Out of 14 crystals that contain antimony, we want the one with a maximum zone-centre phonon frequency without LO shift of 383.45 cm⁻¹, within 5.00 cm⁻¹. Candidates are calculated in turn with r2SCAN, using the unnamed plane-wave code.

For all candidates the mean atomic mass is known in advance:

```
candidate           mean atomic mass (u)
Ga6Sb5P (Pmm2)                     88.18
Al7Sb3As4 (R3m)                    60.99
Al4Sb3As (Amm2)                    68.52
Al3Ga2Sb5 (I-4m2)                  82.92
Ga2SbAs (P-4m2)                    84.03
Al4SbAs3 (Amm2)                    56.81
Al3Ga2InSb6 (Pm)                   88.81
Al2In3SbAs4 (Cm)                   81.99
TaSbO5 (I4mm)                      54.67
InAu2Sb (P-6m2)                   157.63
Ga4SbAs3 (Amm2)                    78.18
AlGaIn2Sb4 (R3m)                  101.67
Al2SbAs (Pmn2_1)                   62.66
AlGa3In2Sb6 (P3m1)                 99.70
```

Among crystals that contain antimony, a higher mean atomic mass has mostly gone with a lower maximum zone-centre phonon frequency without LO shift in earlier results. That guides which candidate we try.

The first calculation, for Al2In3SbAs4, gives a maximum zone-centre phonon frequency without LO shift of 348.04 cm⁻¹. Too low, which points to a lower mean atomic mass. Al4Sb3As, at 68.52 u, gives 355.60 cm⁻¹. Since that is too low, we choose Al7Sb3As4, with a lower mean atomic mass of 60.99 u, and obtain 378.36 cm⁻¹. The linear estimate from the last two results is a mean atomic mass of about 59.31 u. Of those left, Al4SbAs3 is nearest at 56.81 u: 380.58 cm⁻¹. That is close enough to 383.45 cm⁻¹. This crystal is the answer, and the search took four runs.